## Screening crystals of space group Cmmm for a chosen Young's modulus

We have 12 crystals of space group Cmmm, and we want the one whose Young's modulus comes to 144.4 GPa, give or take 10.0 GPa. Each candidate gets its own PET-OMat-S calculation in UPET. The table below lists the mean nearest-neighbour distance for each candidate, taken from earlier calculations.

```
candidate     mean nearest-neighbour distance (Å)
Al4Ni3Ag                                     2.55
CaMgScGe2                                    2.76
CrWSi4                                       2.54
TiMo3                                        2.71
TaAl2                                        2.74
MnNi7                                        2.48
LaEuAl8                                      2.76
TiMo                                         2.66
Zr3HfN4                                      2.27
ZrHfTi4V2Si8                                 2.59
ZrMo3N4                                      2.17
HfTi4Ta2VSi8                                 2.59
```

Earlier results give a useful rule for crystals of space group Cmmm: where the mean nearest-neighbour distance is larger, the Young's modulus is mostly lower. We let this guide the choice.

Starting with ZrMo3N4, the Young's modulus is 189.8 GPa. The result exceeds the target, so a larger mean nearest-neighbour distance is needed. Zr3HfN4 has 2.27 Å and gives 332.3 GPa. Zr3HfN4 doesn't follow the rule of thumb, since its result lies further from the target. So there is more to it than the mean nearest-neighbour distance. Since the value lies above the target, TiMo follows, with its larger mean nearest-neighbour distance of 2.66 Å. It yields 82.8 GPa. A straight line through the last two results puts the target at a mean nearest-neighbour distance of about 2.56 Å. Of the crystals left, Al4Ni3Ag comes closest with 2.55 Å, and it gives 154.1 GPa. That matches the target of 144.4 GPa, and we can stop after four runs.